The strain normal to the plane of TaNb2VO10 (Pm) as a function of biaxial strain in the (001) plane

To pin down the biaxial strain in the (001) plane at which TaNb2VO10 (Pm) had a strain normal to the plane of -0.7 %, within 0.1 %, a series of PBE runs was made in Quantum ESPRESSO 7.5. Only a fixed set of settings was available for the simulations: -1.5, -0.75, +0.75 and +1.5 %.

The search began at -0.75 %, which gave 0.4 %.

The value so far was too high. Since a crystal that is stretched in a plane usually gets thinner across it, the next run used +1.5 %, which gave -0.7 %.

That was close enough to -0.7 %, and the search ended after two runs.